Which of 12 crystals that contain yttrium reaches a minimum direct gap of 0.889 eV, within 0.200 eV? To answer this, I computed the minimum direct gap of one candidate at a time with PBE in GPAW. Table 1 lists the formation energy of each candidate, taken from earlier calculations.

| candidate | structure | formation energy (eV/atom) |
|---|---|---|
| Y2CdP2Br2 | R3m | -1.195 |
| Na2YAuCl6 | Fm-3m | -1.497 |
| LuYAl2O6 | R3 | -3.223 |
| YNbSi2O8 | I-4 | -2.789 |
| YN | NiAs type | -1.363 |
| YClO | P4/nmm | -3.107 |
| YNbS2O2 | P-4m2 | -1.627 |
| CaY2Se4 | spinel | -1.907 |
| Li6LaYP4 | P2/m | -1.030 |
| Y2MgP2Br2 | R3m | -1.329 |
| Y2Ti2O7 | Fd-3m | -3.329 |
| SrY2SnO6 | R32 | -2.648 |

The choice of candidates was guided by earlier results for crystals that contain yttrium, in which a higher formation energy was mostly accompanied by a smaller minimum direct gap.

I began with YClO and found a minimum direct gap of 5.134 eV.

With the result too high, I selected Li6LaYP4, which has a higher formation energy of -1.030 eV/atom. It yielded 0.856 eV.

This crystal is therefore the one I was looking for.